# Tuning the density of Ba2ZrSnO6 (P4/mmm) by strain along [110] under uniaxial stress

To see at which strain along [110] under uniaxial stress Ba2ZrSnO6 (P4/mmm) attains a density of 6.34 g/cm³, within 0.01 g/cm³, we run a sequence of calculations with MACE-MPA-0 in MACE. We should keep in mind that runs can only be made at the following settings: -2, -1, 0, +1 and +2 %.

A first run at 0 % yields 6.41 g/cm³. The value so far is too high. Since stretching a crystal usually lowers its density, the next setting should lie on the side this indicates, and so we take +1 %, which gives 6.38 g/cm³. From a linear estimate based on the last two runs, the target should lie near +2.3 %. The run at +2 %, as close as the settings allow, gives 6.34 g/cm³. This is within the tolerance, and the search is complete after three runs.